The question addressed was at which biaxial strain in the (001) plane the volume per atom of SiCO4 (P2) attains 10.341 Å³, within 0.030 Å³. It was answered by SevenNet-0 calculations performed with SevenNet. Only the settings 0, +1.5, +3 and +4.5 % can be used for the runs.

The search was started at +4.5 %. The result was 10.585 Å³. A value that is too high has been obtained up to this point. Since stretching a crystal usually gives it more volume, the setting +1.5 % is selected next, and the result is 10.137 Å³. A straight line through the last two runs reaches the target at about +2.9 %. The nearest available setting, +3 %, was used next and gave 10.358 Å³. The target of 10.341 Å³ is thus met within the tolerance, and the search is ended after three runs.